### Volume per atom of Li2SbH2Cl (Pm) as a function of pressure

Problem: find the pressure at which the volume per atom of Li2SbH2Cl (Pm) reaches 19.1 Å³ within 0.3 Å³. The volume per atom is calculated with PBE in GPAW 26.7.0. Only the settings 0, 2.5, 5 and 7.5 GPa can be computed.

A first calculation at 5 GPa returns 14.4 Å³. The current result is too low, and pressure lowers the volume per atom. The search therefore moves to 2.5 GPa. Result: 15.6 Å³. The last step fell short of the target. A run further along, at 0 GPa, yields 19.1 Å³. With this result the target of 19.1 Å³ is reached within the tolerance, and the search stops.